### Finding the right biaxial strain in the (110) plane for a target density in WO3 (P4/nmm)

Using SevenNet-l3i5 in SevenNet 0.13.0, I looked for the biaxial strain in the (110) plane at which the density of WO3 (P4/nmm) equals 6.783 g/cm³ to within 0.020 g/cm³. The settings available to me were limited to -3, -2, -1 and 0 %.

My first run, at 0 %, gives 6.654 g/cm³.
So far the value was too low. It is well established that stretching a crystal usually lowers its density, so the next setting to try was -2 %, and it gave 6.900 g/cm³.
The linear estimate from the last two runs is about -1.0 %. The nearest setting I can use is -1 %, which gives 6.776 g/cm³.
That result lies within the tolerance, so three runs were all it took.